**Adjusting the biaxial strain in the (100) plane to set the band gap of Ge2N2O (Cmc2_1)**

Using PBE in VASP, we look for the biaxial strain in the (100) plane that gives Ge2N2O (Cmc2_1) a band gap of 2.390 eV, within 0.010 eV. For this question the available settings are -1, 0, +1 and +2 %, and the answer must be drawn from among them.

We begin at 0 % and obtain 2.582 eV. That lies above the target, but from one point we cannot yet tell the direction. A second run at +2 % gives 2.392 eV. With this result inside the tolerance, the search is complete. It took two runs.